The task is to find a crystal with a band gap of 1.178 eV, within 0.100 eV, among 12 crystals that contain zinc. The band gap of each candidate is computed separately with PBEsol in Quantum ESPRESSO.

The table lists the mean nearest-neighbour distance of every candidate, taken from earlier calculations.

| candidate | mean nearest-neighbour distance (Å) |
|---|---|
| MgZn2CdSe4 (Pm) | 2.4784 |
| ZnInPS (R3m) | 2.3868 |
| Ba2ZnB2O6 (R-3m) | 1.7013 |
| MgZn2O3 (P6_3mc) | 1.9711 |
| YZnGaO4 (R3m) | 1.9821 |
| MgZnCdTe3 (P6_3mc) | 2.7125 |
| MgTaZnRe (F-43m) | 2.7282 |
| Ca3ZnO4 (Pm-3m) | 2.3288 |
| ZnAl4Ag2Pd (Amm2) | 2.6282 |
| ZnCd2S3 (Cmc2_1) | 2.3881 |
| Mg4ZnO5 (C2/m) | 2.1034 |
| Mg2ZnCdS4 (P4mm) | 2.5518 |

Among crystals that contain zinc, a larger mean nearest-neighbour distance mostly goes with a smaller band gap, according to earlier results. The search uses this rule. The first candidate is MgZnCdTe3. Its band gap comes out as 0.957 eV. The result falls short of the target. We therefore choose ZnAl4Ag2Pd, whose mean nearest-neighbour distance is smaller (2.6282 Å), and obtain 0.000 eV. Contrary to the expected trend, ZnAl4Ag2Pd lies further from the target. The mean nearest-neighbour distance alone does not decide the outcome, and we proceed. Since the value is too low, a crystal with a smaller mean nearest-neighbour distance is chosen next. This is Ca3ZnO4, with 2.3288 Å, and it gives 1.173 eV. Since this agrees with the target 1.178 eV, the crystal sought has been found.